Screening crystals that contain titanium for one particular bulk modulus

Which of 11 crystals that contain titanium has a bulk modulus of 252.75 GPa, within 5.00 GPa? The bulk modulus is calculated with PET-OMAD-S in UPET, one candidate at a time.

Each candidate's formation energy is already known from past calculations. The table gathers them in one place.

| candidate | structure | formation energy (eV/atom) |
|---|---|---|
| ZrTiC2 | P-6m2 | -0.77 |
| Ti2Ta2VC5 | R-3m | -0.78 |
| HfTi2Ta2Si5 | R3m | -0.38 |
| Zr2Hf3TiC3N3 | P31m | -1.31 |
| Hf3Ti3Mo2N4 | C2 | -1.18 |
| Ti3InN4 | Pm-3m | -1.20 |
| Ti3MoSi2C6 | C2 | 0.03 |
| TiAl6Mo | C2/m | -0.35 |
| ZrHfTiN3 | I4mm | -1.93 |
| Ti2PtMoSi4 | Pm | -0.55 |
| Zr3Ti3C2N4 | Pmm2 | -1.61 |

Earlier results for crystals that contain titanium show a pattern. Those with a higher formation energy mostly have a lower bulk modulus. That helps steer the search.

1. The first candidate is Hf3Ti3Mo2N4. Its bulk modulus comes out at 186.09 GPa.
2. That is too low, so the next candidate should have a lower formation energy. The choice is ZrHfTiN3, whose formation energy is -1.93 eV/atom. It gives 249.38 GPa.

This crystal matches 252.75 GPa closely enough. The search is over.